Tuning the mean nearest-neighbour distance of Ga3InCd2O8 (R-3m) by biaxial strain in the (0001) plane

This entry determines, by MACE-MPA-0 calculations in MACE, the biaxial strain in the (0001) plane at which Ga3InCd2O8 (R-3m) attains a mean nearest-neighbour distance of 2.060 Å within 0.001 Å. The available settings are limited to -1.2, 0, +1.2 and +2.4 %. No other settings can be run.

The first run, at +1.2 %, gives 2.079 Å. So far the result is too high. It is known that stretching a crystal usually moves its atoms apart. This points me to -1.2 %, and that run gives 2.060 Å. This result lies close enough to 2.060 Å, and the search ends after two runs.